## Which of the crystals of four elements has the wanted shear modulus

Goal: a shear modulus of 16.8 GPa, within 2.0 GPa, among 8 crystals of four elements. The shear modulus comes from MACE-MPA-0+D3(BJ) calculations in MACE, one candidate at a time. The following table shows the formation energy of the candidates, as obtained in earlier calculations.

| candidate | formation energy (eV/atom) |
|---|---|
| ScInCu2O4 (C2/m) | -1.8654 |
| Ba2SrTi3O9 (P3m1) | -3.3387 |
| Zn3Be2Se2S3 (R3m) | -0.8067 |
| GeSnSb4Te8 (Cm) | -0.1553 |
| Mg4TiSnO8 (P2/m) | -2.7622 |
| AlCd2AgTe4 (I-42m) | -0.3110 |
| NaCaIn3P4 (P-43m) | -0.2870 |
| Mg3Zn4CdO8 (Pm) | -1.9855 |

For crystals of four elements, earlier results suggest that a higher formation energy mostly goes with a lower shear modulus, and the choice of candidates follows this.

The calculation for Mg3Zn4CdO8, the first candidate, gives 36.2 GPa. Since the value is too high, a higher formation energy is needed. Zn3Be2Se2S3 has -0.8067 eV/atom and gives 34.7 GPa. Too high, so I pick NaCaIn3P4, whose formation energy is higher at -0.2870 eV/atom. Its result is 15.6 GPa. So this is the crystal that fits the target of 16.8 GPa. The search ends after three runs.